Finding the biaxial strain in the (110) plane that gives Ti2C (Fd-3m) the mean nearest-neighbour distance I want

The question is at which biaxial strain in the (110) plane the mean nearest-neighbour distance of Ti2C (Fd-3m) reaches 2.074 Å, within 0.001 Å, and PBEsol calculations in VASP are used to find it. The calculations can only be done at -1.6, -0.8, 0, +0.8 and +1.6 %, not at values in between.

The first run, at 0 %, gives 2.089 Å.

The value so far is too high, and since stretching a crystal usually moves its atoms apart, the next setting to try is -0.8 %, which gives 2.081 Å.

From a straight line through the last two runs, the target should be met at around -1.50 %. The closest setting is -1.6 %, and it gives 2.074 Å.

That is within the tolerance of the target, so the search stops here.